**Search among crystals of space group Imm2 for a crystal with a given band gap**

Aim: a crystal among 15 crystals of space group Imm2 with a band gap of 1.00 eV, within 0.10 eV. Method: LAK in VASP 6.6.1, one candidate at a time. The geometries had been relaxed with PBE before I ran these calculations.

The table lists the known mean atomic mass of each candidate.

```
candidate	mean atomic mass (u)
BaSrRu2O6	52.3
HfAl2PbO6	53.6
In2Te3	122.5
ScAl2InO6	31.0
GaIn2Tl2Sb5	131.7
ZrHfWN3	82.6
CdHg2Te3	149.4
Al2GaAs2P	50.8
ScGaInN3	45.3
VWN2	65.7
YAlInN3	45.5
Hg4PbS5	117.0
In5AsP4	77.3
ZrAl2PbO6	44.8
Ga2InN3	49.4
```

Earlier results for crystals of space group Imm2 show that those with a higher mean atomic mass mostly have a smaller band gap. I use this to guide the choice of the next candidate.

For the first candidate, In2Te3, the result is 0.65 eV. The value is below the target. I move to Hg4PbS5, whose mean atomic mass is lower (117.0 u), and obtain 1.01 eV. This crystal is the one I was looking for, so the search ends here.